Sought is the pressure at which ScAl2 (cubic Laves) has a volume per atom of 16.6 Å³ (within 0.1 Å³). Calculations with PBE in SIESTA 5.4.2 are used for this. Runs can be performed at the following settings only: 0, 2.5, 5 and 10 GPa.

First, 0 GPa is tried. This gives 18.2 Å³. It is known that pressure lowers the volume per atom. With the current value too high, the search was therefore moved to 2.5 GPa, which gave 17.8 Å³.

Linear estimation from the last two runs points to about 10.0 GPa, so 10 GPa is used as the nearest setting. This yields 16.6 Å³. The result lies close enough to the target, and no further runs are needed. In total, three runs were made.